We determine, with LDA in VASP, the biaxial strain in the (0001) plane at which Si6GeSn2C7 (P3m1) attains a mean nearest-neighbour distance of 1.9594 Å to within 0.0006 Å. Calculations are available only at 0, +0.8, +1.6 and +2.4 %.

A first calculation at 0 % yields 1.9510 Å. With the value too low, the next step follows from physics: stretching a crystal usually moves its atoms apart. Hence +0.8 %, giving 1.9544 Å. Moving further in the same direction, to +1.6 %, yields 1.9575 Å. A straight line through the last two runs reaches the target at about +2.09 %. The nearest available setting, +2.4 %, gives 1.9607 Å. The search ends without a match. The target of 1.9594 Å falls between the results for +1.6 % and +2.4 %, adjacent settings, yet neither is within tolerance. The nearest is +2.4 % (1.9607 Å). Interpolating linearly, the target would be reached at about +2.07 %.